PET-OMAD-S calculations in UPET are used to find, among 13 crystals that contain nitrogen, one with an elastic constant C33 of 182.02 GPa. A result within 20.00 GPa counts as a match. Candidates are calculated one by one.

The table lists the formation energy of each candidate, taken from earlier calculations.

```
candidate  structure  formation energy (eV/atom)
HfN          WC type                       -1.59
TaNb2V2N5        R3m                       -1.16
NbAuN2          R-3m                       -0.45
Al2GaN3        I-4m2                       -1.18
Nb5C2N3         R-3m                       -0.99
GaInSb2N4        R3m                        0.40
SrHfC3N6          R3                       -0.71
Sc2CuGeN4      P-6m2                       -0.62
ScAl2InN4       P3m1                       -1.10
Ga5SbN4        I-4m2                       -0.33
ZrMoN2          P3m1                       -1.02
WSiN2           P3m1                       -0.70
Hf2Ti2C3N        R3m                       -1.22
```

Earlier data on crystals that contain nitrogen link the formation energy to the elastic constant C33. A higher formation energy there mostly means a lower elastic constant C33. This directs the search. Starting with NbAuN2 gives 498.99 GPa. This is too high. A crystal with a higher formation energy is next: GaInSb2N4, with 0.40 eV/atom. It gives 81.91 GPa. This is too low. A crystal with a lower formation energy is next: Ga5SbN4, with -0.33 eV/atom. It gives 179.94 GPa. The search ends with this crystal, after three runs. Its result is within the tolerance.